# Finding the biaxial strain in the (100) plane at which HfO2 (P2_1/c) reaches a target strain normal to the plane

The aim of this search is to find the biaxial strain in the (100) plane at which the strain normal to the plane of HfO2 (P2_1/c) reaches 2.132 %, within 0.200 %. Each setting is checked by a calculation with PET-OMat-S in UPET 0.3.1. Calculations are limited to a fixed set of settings, namely -3, -1.5, +1.5 and +3 %.

A first calculation at -1.5 % yields 1.104 %. It is known that a crystal that is stretched in a plane usually gets thinner across it. With the value so far too low, the workflow continues on the side this indicates and calculates -3 %, which yields 2.068 %. With this, the target of 2.132 % is met within the tolerance, and no further runs are needed.